Target: a density of states near the Fermi level of 0.25 states/eV per atom (tolerance 0.01 states/eV per atom) for PtAs2 (Pa-3), adjusted through the share of Pt replaced by Ni. Method: PBEsol, the unnamed code. Calculations are available only at 25, 50, 75 and 100 %.

At 100 %, the first calculation yields 0.27 states/eV per atom. A value that is too high at the very end of the range leaves only the settings on one side to be tried, and the search accordingly moved to 75 %, where the result was 0.25 states/eV per atom. This meets the target within the tolerance, so the search terminates.